Here we want to know what pressure brings the mean nearest-neighbour distance of InAsO4 (Cmmm) to 1.8816 Å, within a tolerance of 0.0010 Å. Each step is a calculation with PBEsol using VASP. You cannot pick any value you like here. Runs are possible at 0, 2.5, 5 and 10 GPa, and at no other settings.

At 0 GPa, the first run comes out at 1.8893 Å.

So far the value is too high. Since pressure usually brings the atoms closer together, the next setting should lie on the side this points to, so we try 2.5 GPa. It gives 1.8820 Å. This result is close enough to the target of 1.8816 Å, and the search stops here after two runs.